# Adjustment of number of layers to reach the required mean nearest-neighbour distance of As (Cmce)

The objective was a mean nearest-neighbour distance of 2.4770 Å (tolerance 0.0008 Å) for As (Cmce), adjusted through the number of layers. Runs were done in GPAW with PBE+D3(BJ). Runs were possible only at 1, 2, 3 and 5 layers.

Run one was done at 5 layers and gave 2.4873 Å. The search started from an end setting, where the value was found to be too high. This left settings on one side only. 3 layers followed and yielded 2.4820 Å.

The last step went the right way but not far enough, so the next run was at 2 layers. It gave 2.4766 Å. This was within the tolerance, and the search ended after three runs.